Using PBE in CP2K 2026.2, calculate the density of states near the Fermi level of 10 crystals of space group C2/m that contain tungsten one by one until one comes to 0.625 states/eV per atom within 0.020 states/eV per atom. Geometries: taken from a prior relaxation with PBEsol. Each candidate's mean atomic mass, known beforehand, is listed below.

| candidate | mean atomic mass (u) |
|---|---|
| TaWSi4 | 79.5 |
| TaAl6W | 65.8 |
| WMo2 | 125.2 |
| WGeSn | 125.1 |
| WMoSi4 | 65.4 |
| WP2 | 81.9 |
| Ta3W2C5 | 97.1 |
| In2WMoAs2 | 109.9 |
| TiW4 | 156.6 |
| W4Mo3 | 146.2 |

Guide for the search: among crystals of space group C2/m that contain tungsten, the mean atomic mass and the density of states near the Fermi level have mostly risen together in earlier results, a higher mean atomic mass going with a higher density of states near the Fermi level.

For WGeSn, taken first, the calculated density of states near the Fermi level is 0.338 states/eV per atom. Too low, so next a crystal with a higher mean atomic mass: TiW4 (mean atomic mass 156.6 u), which gives 0.620 states/eV per atom. Match found: this is the crystal that was looked for. Search closed.